The density of LaC2 (I4/mmm) should reach 5.30 g/cm³, within 0.02 g/cm³. The biaxial strain in the (001) plane needed for this is found by WC calculations in SIESTA. The available settings are limited to -1.2, 0, +1.2 and +2.4 %.

At 0 %, the first run yields 5.42 g/cm³. The result so far is too high. The search continues on the side indicated by the fact that stretching a crystal usually lowers its density, with +2.4 % giving 5.19 g/cm³.

A linear estimate from the last two runs gives about +1.3 %. The closest setting available is +1.2 %, which yields 5.30 g/cm³. This is within tolerance of the target, 5.30 g/cm³, and the search ends after three runs.